To determine at which pressure the lattice parameter a of SnTe (rock salt) comes to 6.1743 Å (within 0.0100 Å), we performed a series of PBEsol calculations with VASP 6.6.1. Runs can be carried out only at 0, 1.5, 3 and 6 GPa, with no intermediate settings.

At 0 GPa, the initial run returns 6.2866 Å. With the current value too high, the choice of the next setting follows from the fact that pressure usually shortens the lattice parameters. Accordingly, 3 GPa is calculated next and yields 6.1698 Å.

The result lies close enough to 6.1743 Å to fall within the tolerance, and no further runs are needed. By interpolating between the calculated points, we estimate that exactly 6.1743 Å is reached near 2.88 GPa.